At which biaxial strain in the (100) plane does the minimum direct gap of Li3PO4 (Pmn2_1) come to 5.84 eV, within 0.02 eV? Calculations with PBE in CP2K answer this. Runs are available only at the following settings: -1.5, -0.75, 0, +0.75 and +1.5 %.

The first run, at -0.75 %, gives 6.08 eV. Too high so far. To find out which way to move, a second run is done at 0 %, with a result of 6.00 eV. The last two runs, joined by a straight line, give an estimate of about +1.50 %. The next run therefore goes to +1.5 %, the nearest available setting, giving 5.83 eV. That is within the tolerance of the target, so the search ends after three runs in total.